Target: a volume per atom of 22.472 Å³ for Mg (hcp), within 0.040 Å³. Variable: biaxial strain in the (0001) plane. Method: PBE+D3 in VASP 6.6.1. The set of possible settings is fixed. It consists of 0, +0.5, +1 and +1.5 %.

First run: 0 %, giving 22.035 Å³. Because stretching a crystal usually gives it more volume and the current value is too low, the next setting to try is +0.5 %. This yields 22.219 Å³. By a linear estimate the target lies near +1.19 %. The nearest setting available is +1 %. Result: 22.404 Å³. Right direction, too short a step. So +1.5 % is next. Result: 22.582 Å³. No setting reaches 22.472 Å³ within the tolerance. The two neighbouring settings +1 % and +1.5 % give results on either side of it. Of these, +1 % is closer, with 22.404 Å³. Drawing a straight line between the results gives roughly +1.19 %.